Finding a target minimum direct gap among crystals of space group C2/m that contain oxygen

Using PBEsol in GPAW, we calculate the minimum direct gap of 9 crystals of space group C2/m that contain oxygen one by one until one reaches 1.4 eV, within 0.1 eV. The table below lists the formation energy of each candidate, taken from earlier calculations.

| candidate | formation energy (eV/atom) |
|---|---|
| LaLuO3 | -3.452 |
| Ca2TaBiO6 | -2.577 |
| WGe2O5 | -1.595 |
| ScAlO3 | -3.301 |
| Ba2TaBiO6 | -2.590 |
| Sr2TaBiO6 | -2.591 |
| Sr2PtTeO6 | -1.742 |
| Sr2WO5 | -2.645 |
| PbGeO3 | -1.405 |

Within crystals of space group C2/m that contain oxygen, the minimum direct gap has mostly been smaller where the formation energy is higher, according to earlier results. This rule, limited to crystals of space group C2/m that contain oxygen, steers the choice of candidates.

1. We begin with LaLuO3. Its minimum direct gap comes out as 3.9 eV.
2. Since the result lies above the target, we turn to a crystal with a higher formation energy. This is PbGeO3, at -1.405 eV/atom, and it gives 1.4 eV.

This is close enough to 1.4 eV, so this crystal is the answer to the search.